Aim: the share of Sb replaced by As that brings the volume per atom of Bi2Sb2Te3Se3 (Cm) to 27.55 Å³, within 0.10 Å³. Method: PBE+D3(BJ) in VASP 6.6.1. My calculations are restricted to the settings 0, 25, 50, 75 and 100 %, so I cannot evaluate any value in between.

Run 1 is at 0 %. It gives 29.77 Å³. 50 % is my second choice: the first run sat at one end of the available settings and returned a value that was too high, so the remaining options all lie on one side. The run with 50 % gives 28.65 Å³. A straight line through the last two runs reaches the target at about 99 %. The nearest available setting is 100 %, which gives 27.50 Å³. With this the target is met, and I close the search after three runs.